This search determines the strain along [100] under uniaxial stress that brings the volume per atom of CaMgF4 (Cmmm) to 14.04 Å³ (tolerance 0.01 Å³). Each run is a MACE-MPA-0 calculation in MACE. Runs are available only at 0, +1.2, +2.4 and +3.6 %.

The search starts at +3.6 %, where the value is 14.23 Å³. Because stretching a crystal usually gives it more volume, a value that is too high calls for a move toward +2.4 %. That run gives 14.14 Å³. From the last two runs, a straight line places the target at roughly +1.1 %, so the nearest available setting, +1.2 %, is run next and gives 14.04 Å³. With 14.04 Å³ at +1.2 %, the target of 14.04 Å³ is reached after three runs.